**Tuning the density of TiSi2 (Fddd) by adjusting the biaxial strain in the (010) plane**

Our target is a density of 4.19 g/cm³ for TiSi2 (Fddd), within 0.01 g/cm³, and the setting to vary is the biaxial strain in the (010) plane. Each run is a PET-MAD-S 1.6 calculation in UPET 0.3.1. Any answer has to come from a short list, since runs are available at -2.4, -1.6, -0.8 and 0 % and nowhere in between.

Starting at 0 %, we obtain 4.16 g/cm³.

Because stretching a crystal usually lowers its density, a value that is too low points towards -0.8 %. Running that setting yields 4.21 g/cm³. The search ends without a match. The target of 4.19 g/cm³ lies between the results for -0.8 % and 0 %, which are neighbouring settings, but neither comes within the tolerance. The closer of the two is -0.8 %, at 4.21 g/cm³, and a straight line between the two results would reach the target at about -0.48 %.